In this exercise we ask at which biaxial strain in the (001) plane the mean nearest-neighbour distance of Ta2WMo2 (I4mm) reaches 2.7495 Å, within 0.0020 Å. We answer it with PBEsol calculations in Quantum ESPRESSO 7.5. Keep in mind that results can be obtained for -1.5, -0.75, 0, +0.75 and +1.5 % only, so those are the settings we can check.

As a starting point we take 0 %, which gives 2.7310 Å.

The current value is too low, and stretching a crystal usually moves its atoms apart. Both together point to +0.75 % as the next setting. Running it gives 2.7404 Å.

A linear estimate from the last two runs puts the target at roughly +1.48 %. The nearest setting we can use is +1.5 %, which gives 2.7500 Å.

This is within the tolerance, so the search ends here.